I look among 14 crystals of four elements for one with a mean nearest-neighbour distance of 2.322 Å, within 0.030 Å. Each candidate is calculated separately with SevenNet-l3i5 in SevenNet 0.13.0.

For each candidate I already have the mean atomic mass, shown in the table below.

| candidate | structure | mean atomic mass (u) |
|---|---|---|
| Na3Al3Ga2N6 | P-6 | 26.7 |
| Sc3AlIn2N6 | P31m | 39.6 |
| GeBiSbTe4 | P2 | 130.5 |
| HfNbAlC | P6_3mc | 77.6 |
| GaIn2As2P | Cm | 80.0 |
| YAl2InN4 | P2/m | 39.2 |
| Zn2CdHg3Te6 | Cm | 134.2 |
| MnCoNi3Pt3 | P-4m2 | 109.4 |
| AlGa3Sb3P | P3m1 | 79.1 |
| GaInAsN | R3m | 68.4 |
| Mg2ZnCd3Te6 | P31m | 101.4 |
| AlGa2InS6 | R3 | 47.4 |
| Li2TaNbO6 | R3 | 38.4 |
| Zr3Cu3AuPb2 | P-62m | 119.5 |

To pick candidates, I rely on what earlier results show for crystals of four elements: those with a higher mean atomic mass mostly have a larger mean nearest-neighbour distance. The first candidate is Zn2CdHg3Te6, and its mean nearest-neighbour distance comes out as 2.770 Å. The result is above the target. I therefore choose GaIn2As2P, with a lower mean atomic mass of 80.0 u, and get 2.493 Å. I draw a straight line through the last two points and read off a mean atomic mass of about 46.5 u. Among those left, AlGa2InS6 (47.4 u) is nearest, and I get 2.434 Å. This is too high, so I take a crystal with a lower mean atomic mass next: Li2TaNbO6, whose mean atomic mass is 38.4 u. It gives 1.950 Å. The last two results, joined by a straight line, point to a mean atomic mass of about 45.3 u. I pick Sc3AlIn2N6, the nearest remaining candidate with 39.6 u, which gives 2.034 Å. At this point I have to report that the search found nothing. From the rule I followed and the results collected, the mean atomic mass of the wanted crystal should lie between 39.6 u and 47.4 u. No candidate still on my list has a mean atomic mass in that range. For comparison, the closest result was AlGa2InS6's, 2.434 Å.